This section determines the pressure at which Nb (bcc) has a mean nearest-neighbour distance of 2.8111 Å, to within 0.0030 Å, using PBEsol calculations in Quantum ESPRESSO. Only a fixed set of settings could be run, namely 0, 1.5, 3 and 6 GPa.

At 0 GPa, the first calculation yielded 2.8337 Å.

The last result was too high, and because pressure usually brings the atoms closer together, the following run used 1.5 GPa. It returned 2.8262 Å.

The direction was correct, the distance not. At 3 GPa, further along, the result was 2.8190 Å.

According to a linear estimate, the target lies at about 4.6 GPa. The run at 6 GPa, as close to this as the settings allow, gave 2.8050 Å.

The search ended without a match. The target of 2.8111 Å falls between the results for the neighbouring settings 3 GPa and 6 GPa, but both lie outside the tolerance. I report 6 GPa as the closest, at 2.8050 Å, and linear interpolation places the target near 4.7 GPa.